The question addressed here is which of 9 films that contain magnesium reaches an ionisation energy of 6.6 eV, with a tolerance of 0.1 eV. It is answered by calculating the ionisation energy with HSE06@PBE in GPAW, candidate by candidate. All structures used here were previously relaxed with PBEsol. For each candidate, the band gap is available from earlier work and appears in the table below.

| candidate | crystal structure | film | band gap (eV) |
|---|---|---|---|
| MgCd2S3(11-20) | P3m1 | 8.2 Å | 3.101 |
| MgGeO3(001) | C2/m | 18.7 Å | 4.395 |
| MgSnO3(0001) | R-3 | 18.8 Å | 4.542 |
| MgSiP2(110) | I-42d | 16.2 Å | 1.907 |
| Mg2Zn2Se3O(11-20) | – | 8 Å, O at the surface | 3.231 |
| MgCdTeS(11-20) | – | 8 Å, Te at the surface | 2.095 |
| MgZnO2(11-20) | R3m | 4.9 Å | 3.765 |
| Mg2Zn5Cd3O10(11-20) | – | 8 Å, Mg at the surface | 2.662 |
| MgZnTe2(11-20) | R3m | 6.6 Å | 2.562 |

Among films that contain magnesium, earlier results indicate that a larger band gap mostly goes with a higher ionisation energy. The choice of candidates follows this trend.

The search begins with MgZnTe2(11-20), for which the calculated ionisation energy is 5.9 eV.

This lies below the target. With its larger band gap of 3.231 eV, Mg2Zn2Se3O(11-20) is calculated next and gives 6.4 eV.

A straight line through the last two results puts the target at a band gap of about 3.499 eV. Among the remaining candidates, MgZnO2(11-20) comes nearest, with 3.765 eV, and it gives 6.9 eV.

The search ends here without a match. Judging by the results obtained so far and by the rule that guided the search, the crystal sought should have a band gap between 3.231 eV and 3.765 eV, yet none of the candidates not yet computed falls within that interval. The closest value found was that of Mg2Zn2Se3O(11-20), at 6.4 eV.